### Adjustment of biaxial strain in the (100) plane to reach a chosen density for WMoN2 (Pmm2)

The aim is to find the biaxial strain in the (100) plane that brings the density of WMoN2 (Pmm2) to 12.721 g/cm³ within 0.020 g/cm³, using PBE calculations performed in VASP. The available runs are restricted to the settings -3, -2, -1 and 0 %.

The first run, at 0 %, gives 12.404 g/cm³. It is known that stretching a crystal usually lowers its density. With the present value too low, the appropriate next setting is −1 %, and it gives 12.565 g/cm³. From the last two runs, a linear estimate puts the target at approximately −2.0 %. The next run is therefore at −2 %, the nearest setting available, and gives 12.725 g/cm³. The value is within the tolerance of the target, so the search stops here, after three runs in total.